This entry tracks the search for the share of Li replaced by Na that brings the density of Li2S (antifluorite) to 1.65 g/cm³, within 0.01 g/cm³, using PBEsol calculations in GPAW. The available runs cover 0, 16.7, 50, 83.3 and 100 %, and nothing in between or beyond.

At 100 %, the first result is 1.89 g/cm³. An extreme setting was tried first. The value there is too high. Only one direction is left open. Setting 83.3 % is run next. It yields 1.85 g/cm³. Right direction, too small a step. A run further along, at 50 %, comes out at 1.76 g/cm³. From the last two runs, a linear estimate gives roughly 9 %. The next run is at 16.7 %, the nearest available, and gives 1.70 g/cm³. The last step went the right way but not far enough, so the next run goes further, to 0 %. It gives 1.65 g/cm³. That counts as a match for the target, and the search ends here after five runs.